### Finding the strain along [001] under uniaxial stress that gives TiSi3O8 (P-4m2) a chosen volume per atom

We want the strain along [001] under uniaxial stress at which TiSi3O8 (P-4m2) has a volume per atom of 19.067 Å³. A deviation of up to 0.005 Å³ is acceptable. The calculations use PET-OMat-S in UPET. Only the settings -1, 0, +1 and +2 % are open to us.

We begin at 0 %. The result is 19.028 Å³.

At this point the value is too low. A known fact helps here: stretching a crystal usually gives it more volume. It points the search toward +1 %. The value for +1 % is 19.056 Å³.

Right direction, not yet far enough. The run at +2 % yields 19.082 Å³.

The search ends without a match. Settings +1 % and +2 % sit next to each other. Their results enclose 19.067 Å³. Neither is close enough. The best run is +1 %, giving 19.056 Å³. A linear estimate places the target at about +1.4 %.